### Which of the films that contain titanium comes closest to the wanted ionisation energy

This page tracks a search through 9 films that contain titanium for an ionisation energy of 6.613 eV within 0.200 eV, with each candidate calculated separately in VASP at the HSE06 level. These calculations start from structures that had already been relaxed with PBE.

For each candidate, the band gap is known from earlier work, and the table below summarises it.

```
candidate       crystal structure    film  band gap (eV)
TiSnS4(110)                  Imma   5.1 Å            1.8
ZrHfTi2O8(100)              I-4m2  10.2 Å            4.5
TiS2(001)                   Fd-3m   9.8 Å            0.9
Ba2TiO4(001)               I4/mmm  20.2 Å            3.2
TiGe2O6(001)                   C2  11.7 Å            5.8
TiSnO4(110)                I4_1md   9.5 Å            3.9
TiSiC2(11-20)                P3m1   6.4 Å            1.7
TiC(110)              zinc blende  11.7 Å            0.8
HfTiO4(100)                 I-4m2   3.9 Å            5.3
```

Earlier results for films that contain titanium show that those with a larger band gap mostly have a higher ionisation energy, and this guides which candidate to try next.

1. A first calculation for HfTiO4(100) gives an ionisation energy of 8.320 eV.
2. The target lies below this value. The next crystal should have a smaller band gap, and TiSnO4(110), at 3.9 eV, is chosen. Its result is 8.927 eV.
3. The value for TiSnO4(110) moved against the expected direction, so the band gap is not all that counts here. We proceed with the remaining candidates. Because the result is too high, we choose TiSnS4(110) next, whose band gap of 1.8 eV is smaller. Its value is 6.662 eV.

This crystal therefore fulfils the search, which ends after three runs.